**Screening crystals of space group R3m that contain arsenic for a target mean nearest-neighbour distance**

Which of 10 crystals of space group R3m that contain arsenic has a mean nearest-neighbour distance of 2.49 Å, within 0.02 Å? Calculations with MACE-MPA-0 in MACE 0.3.16 are run for one candidate at a time. The following table gives the known mean atomic mass of each candidate.

| candidate | mean atomic mass (u) |
|---|---|
| GaIn4As3P2 | 81.57 |
| Al3In2As3P2 | 59.73 |
| Ga6InAs7 | 75.54 |
| Al3InSbAs3 | 67.79 |
| GaInAsN | 68.37 |
| Al4Sb3As3P4 | 58.70 |
| AlAsO3 | 29.98 |
| Al2GaIn2As5 | 72.79 |
| Al4As3P | 45.46 |
| Al4As3N | 43.34 |

In crystals of space group R3m that contain arsenic, the mean nearest-neighbour distance has mostly increased with the mean atomic mass in earlier results. The search relies on this tendency when choosing candidates. For the first candidate, Al3In2As3P2, the mean nearest-neighbour distance is 2.45 Å. Too low a value calls for a higher mean atomic mass. The candidate GaInAsN, with 68.37 u, is calculated next and gives 2.15 Å. The rule of thumb fails for GaInAsN, whose result lies further from the target. Other factors besides the mean atomic mass must play a role. The search proceeds. Since the result is too low, a candidate with a higher mean atomic mass is chosen. GaIn4As3P2 has a mean atomic mass of 81.57 u and gives 2.59 Å. A linear estimate based on the two most recent results suggests a mean atomic mass of about 78.57 u. The nearest remaining crystal is Ga6InAs7, whose mean atomic mass is 75.54 u. It gives 2.50 Å. It meets the target of 2.49 Å within the tolerance. The search ends after four runs.